Calculations with PBEsol in VASP 6.6.1 were performed for one candidate at a time, in order to identify among 11 crystals of three elements one whose longitudinal speed of sound is 5.0 km/s, within 0.1 km/s. For each candidate, the volume per atom is known from previous calculations and is shown in the table below.

| candidate | structure | volume per atom (Å³) |
|---|---|---|
| TiTaSi2 | P4/mmm | 16.335 |
| Mg3Se2S | Imm2 | 24.879 |
| RbMnF3 | cubic perovskite | 14.905 |
| Nb6As5P | C2 | 16.871 |
| KFeF3 | cubic perovskite | 13.629 |
| NaIrS2 | P-3m1 | 17.823 |
| ZnGeAs2 | I-42d | 22.432 |
| Al4SeS3 | Pm | 23.453 |
| ZnGeN2 | I-42d | 11.306 |
| CsK3I4 | Pm-3m | 47.191 |
| Si3SnO8 | Pmmm | 8.982 |

Earlier results for crystals of three elements show that those with a larger volume per atom mostly have a lower longitudinal speed of sound. This relation was used to guide the choice of candidates.

The search was begun with NaIrS2, for which 4.5 km/s was obtained.

This result is too low, so a candidate with a smaller volume per atom was taken next: RbMnF3, with a volume per atom of 14.905 Å³. It gave 5.1 km/s.

Since the result corresponds to the target of 5.0 km/s, this crystal was taken as the one sought.